**Determination of the pressure at which GaN (wurtzite) attains a specified volume per atom**

The aim is a volume per atom of 10.899 Å³ (tolerance 0.020 Å³) for GaN (wurtzite), to be reached by adjusting the pressure. All runs are carried out with CP2K at the LDA level. Only the settings 0, 3, 6 and 9 GPa can be used for runs.

A first calculation is made at 0 GPa, with the result 11.222 Å³.

Because pressure lowers the volume per atom, a value that is too high indicates on which side the search should continue. Accordingly, 6 GPa is tried next, and 10.908 Å³ is obtained. The result agrees with the target, 10.899 Å³, to within the tolerance. The search is therefore stopped.